**Looking through crystals of two elements for the right Fermi velocity**

Among 11 crystals of two elements, I'm looking for one whose Fermi velocity comes to 12.902 ×10⁵ m/s, within 0.300 ×10⁵ m/s. Method: HSEsol in VASP 6.6.1, one candidate per run. The crystal structures were relaxed with r2SCAN beforehand. Here is the known mean atomic mass for every candidate:

| candidate | structure | mean atomic mass (u) |
|---|---|---|
| TaPt | P4/mmm | 188 |
| TaRh | P4/mmm | 142 |
| NbS | NiAs type | 62 |
| NbS | rock salt | 62 |
| TiRh | P4/mmm | 75 |
| NbS | P6_3/mmc | 62 |
| TaPd | P4/mmm | 144 |
| GaRu | CsCl type | 85 |
| GaSb | I-4m2 | 96 |
| AuSn | NiAs type | 158 |
| NbS | I4_1md | 62 |

For crystals of two elements, previous results show the Fermi velocity is mostly higher where the mean atomic mass is higher. We use this to pick the next candidate.

Candidate 1 is NbS (NiAs type), with a Fermi velocity of 7.201 ×10⁵ m/s. The result is below the target, so the next candidate should have a higher mean atomic mass. AuSn has 158 u and comes out at 13.032 ×10⁵ m/s. That is the one. Finished after two runs.